Searching crystals that contain lead for a given minimum direct gap

Our target is a minimum direct gap of 2.429 eV, within 0.020 eV, among 9 crystals that contain lead. The minimum direct gap is calculated one crystal at a time with PBE+U in SIESTA 5.4.2. Before these calculations, the crystal structures were relaxed with a different method, r2SCAN.

The table below gives the mean atomic mass of each candidate, which is known beforehand.

| candidate | mean atomic mass (u) |
|---|---|
| SnPbO3 (cubic perovskite) | 74.8 |
| HfPbO3 (cubic perovskite) | 86.7 |
| ZrHf2Pb3O9 (Cmmm) | 80.9 |
| ZrTi2Pb3O9 (Cmmm) | 63.5 |
| Sr2TiPbO6 (P4/mmm) | 52.6 |
| PbZrO3 (cubic perovskite) | 69.3 |
| ZrTiPb2O6 (Fm-3m) | 64.9 |
| ZrSn2Pb3O9 (Cmmm) | 72.9 |
| PbTiO3 (cubic perovskite) | 60.6 |

Earlier results for crystals that contain lead show that those with a higher mean atomic mass mostly have a larger minimum direct gap. We use this to guide the choice. The first candidate is PbTiO3, and its minimum direct gap comes out as 1.957 eV. The value is too low. Going to a higher mean atomic mass, the next candidate is PbZrO3 at 69.3 u, giving 2.438 eV. That is within the tolerance, so the search is over.